### Finding the share of N replaced by As that gives BN (zinc blende) the wanted bulk modulus

For BN (zinc blende), the bulk modulus should come to 389.7 GPa, within 10.0 GPa, and the task is to find the share of N replaced by As that does this. Calculations are made with PBEsol in Quantum ESPRESSO 7.5. The calculations can be set up at 0, 25, 50, 75 and 100 %, and at no other settings.

At 100 % the result is 140.9 GPa. Only one direction is open now. The first run used the setting at the edge of the range and fell short, so the next run uses 50 %. Its result is 206.1 GPa. The last step went the right way but not far enough, so the next run is at 25 %. It gives 268.5 GPa. The direction was right, the step too short. At 0 % the value is 385.7 GPa. With this result inside the tolerance, the search is complete after four runs.